Which of 12 films that contain silicon has an ionisation energy of 4.8 eV, within 0.1 eV? The ionisation energy is calculated with LDA in GPAW 26.7.0 for one candidate at a time. Earlier calculations give the following values of mean nearest-neighbour distance for the candidates.

| candidate | crystal structure | film | mean nearest-neighbour distance (Å) |
|---|---|---|---|
| Si2GeC(100) | Pmn2_1 | 6.7 Å | 1.97 |
| Si3Ge2C(11-20) | P3m1 | 3.6 Å | 2.07 |
| MgSiO3(001) | Pnma | 4.8 Å | 1.76 |
| Ge2SiN4(010) | P2_1/m | 4.5 Å | 1.73 |
| ZrSiO4(110) | I4_1/amd | 7.0 Å | 1.72 |
| Si2Ge5C(11-20) | P3m1 | 7.5 Å | 2.19 |
| Si2GeN4(010) | P2_1/m | 5.9 Å | 1.69 |
| Si2GeSnC2(11-20) | P3m1 | 6.9 Å | 1.96 |
| Si2Ge2SnC(100) | Imm2 | 3.8 Å | 2.03 |
| SiGeN2O(010) | Cc | 5.6 Å | 1.67 |
| SiGe2C(11-20) | R3m | 3.5 Å | 1.98 |
| SiO2(001) | P4_12_12 | 5.2 Å | 1.57 |

Among films that contain silicon, a larger mean nearest-neighbour distance mostly goes with a lower ionisation energy, according to earlier results. The search uses this. SiGeN2O(010) is calculated first: 6.6 eV. Too high. Next is Si2GeC(100), with the larger mean nearest-neighbour distance of 1.97 Å, giving 5.0 eV. A straight line through the last two results puts the target at a mean nearest-neighbour distance of about 2.01 Å. Nearest among those left: Si2Ge2SnC(100) (2.03 Å), giving 5.1 eV. Against the rule of thumb, Si2Ge2SnC(100) lies further from the target. So mean nearest-neighbour distance does not decide alone. The search goes on. A candidate with a larger mean nearest-neighbour distance should bring the value down. The next one is Si3Ge2C(11-20), whose mean nearest-neighbour distance is 2.07 Å, and it gives 5.1 eV. A candidate with a larger mean nearest-neighbour distance should bring the value down. The next one is Si2Ge5C(11-20), whose mean nearest-neighbour distance is 2.19 Å, and it gives 4.8 eV. With a target of 4.8 eV, this crystal meets the criterion, and no further crystals are needed.